## Determination of the pressure at which Cu3Pt (Cu3Au type) attains a target Young's modulus

The aim was to find the pressure at which the Young's modulus of Cu3Pt (Cu3Au type) reached 167.4 GPa within 0.8 GPa. This was determined from PET-OMAD-S calculations in UPET 0.3.1. The grid of settings comprised 0, 1.5, 3 and 4.5 GPa only.

The initial setting was 0 GPa, giving 161.8 GPa. Since the result from the extreme setting used first was too low, all remaining candidates lay on one side of it. The run with 3 GPa followed and yielded 171.9 GPa. A straight line through the last two runs reached the target at about 1.7 GPa. The nearest available setting was 1.5 GPa, which gave 167.1 GPa. The target was met at 1.5 GPa, where the calculation gave 167.1 GPa.